Choosing a crystal with a set band gap from a group of crystals that contain caesium

This search looked for a crystal among 9 crystals that contain caesium with a band gap of 3.0 eV, within 0.2 eV. The band gap was computed one candidate at a time, with HSE06@PBE in GPAW. Before these calculations, all structures had been relaxed with r2SCAN. The mean atomic mass of each candidate was already known and is listed in the following table.

```
candidate,structure,mean atomic mass (u)
CsZnCl3,cubic perovskite,60.93
CsAuC2N2,R-3,63.65
CsRbAgBiF6,F-43m,64.92
Cs3KP2O6F2,Pmn2_1,45.27
CsK3P2O6F2,Pmn2_1,31.87
Cs2AgBiCl6,Fm-3m,79.54
CsTlBr3,Fm-3m,115.40
CsRbZrF6,P-3m1,47.07
Cs2AgAuBr5Cl,Fmm2,100.56
```

For crystals that contain caesium, earlier results had shown that a higher mean atomic mass mostly went with a smaller band gap. The next candidate was chosen with this in mind.

I started with Cs2AgAuBr5Cl, which gave 1.3 eV. This was too low, so a crystal with a lower mean atomic mass was chosen next: Cs2AgBiCl6, whose mean atomic mass was 79.54 u. It gave 2.9 eV. This was the crystal that was being looked for, so the search ended.